### Searching crystals that contain aluminium for a chosen band gap

Calculations with PBEsol+D3(BJ) in GPAW are used to find which of 10 crystals that contain aluminium has a band gap of 2.0 eV. Candidates are taken one by one, and a deviation of up to 0.2 eV is accepted. The crystal structures were relaxed beforehand with PBE. The candidates and their known mean atomic masses are as follows.

```
candidate	structure	mean atomic mass (u)
AlCu3	Pmmn	54.41
Al4Sb2AsP	Pm	57.17
Al2BN3	Cmc2_1	17.80
Al2O3	R-3c	20.39
GaAlSb2	P-4m2	85.06
AlGaBiSb	I2_12_12_1	106.86
AlGa2As2P	I-4m2	57.87
AlGa5N6	Cm	38.30
AlGa3O6	R3	33.21
AlGa7N8	F-43m	39.19
```

For crystals that contain aluminium, earlier results show that the band gap is mostly smaller where the mean atomic mass is higher. This helps in choosing which candidate to try.

The search starts with AlGa3O6, which gives 3.0 eV. That is too high, so the next candidate has a higher mean atomic mass: AlCu3, with 54.41 u. It gives 0.0 eV. A linear estimate through the last two points gives a mean atomic mass of about 40.28 u. The nearest candidate still untried is AlGa7N8, at 39.19 u, and it gives 1.9 eV. This crystal meets the target, which ends the search after three runs.